# Tuning the volume per atom of ThCdIr (P-62m) through the share of Th replaced by La

The share of Th replaced by La is varied until the volume per atom of ThCdIr (P-62m) lies within 0.03 Å³ of 22.90 Å³. The volume per atom is obtained with r2SCAN in VASP 6.6.1. Only the settings 0, 33.3, 66.7 and 100 % are available for calculation.

The first run, at 100 %, gives 23.03 Å³. At the starting setting, which lies at one end of the range, the value came out too high. All remaining candidates lie on one side of this setting. Of these, 33.3 % was run next. Its result is 22.70 Å³.

A linear estimate gives about 74 %. The nearest setting that can be used is 66.7 %. It gives 22.91 Å³. The deviation from 22.90 Å³ is within the tolerance. In total, the search took three runs.